# A search among crystals of space group Pm for a given maximum zone-centre phonon frequency without LO shift

Among 13 crystals of space group Pm, one with a maximum zone-centre phonon frequency without LO shift of 758.0 cm⁻¹, within 20.0 cm⁻¹, is sought. Calculations with PET-OMat-S in UPET are run one candidate at a time.

Earlier calculations give the bulk modulus of each candidate. The table lists these values.

```
candidate    bulk modulus (GPa)
ScAlB2N4                    169
Pd4SiGe3                    127
HfTaW2Si4                   196
Ta3CrCN3                    324
Zn3Ga2Pt3                   122
FeCo6Ni                     174
Co6NiCu                     181
FeCo2PdB4                   265
Ru3W3P2                     236
MnFe3B4                     238
ZrHfNi2Si4                  140
TiCoNi2Ge4                  117
ZrPt7Si5Ge3                 142
```

We choose candidates using a trend in earlier results for crystals of space group Pm. In these, the maximum zone-centre phonon frequency without LO shift is mostly higher when the bulk modulus is higher. The search begins with ZrHfNi2Si4. Its maximum zone-centre phonon frequency without LO shift is 401.2 cm⁻¹. This is too low, so the next candidate has a higher bulk modulus: MnFe3B4, with 238 GPa. It gives 756.5 cm⁻¹. This crystal meets the target. The search took two runs.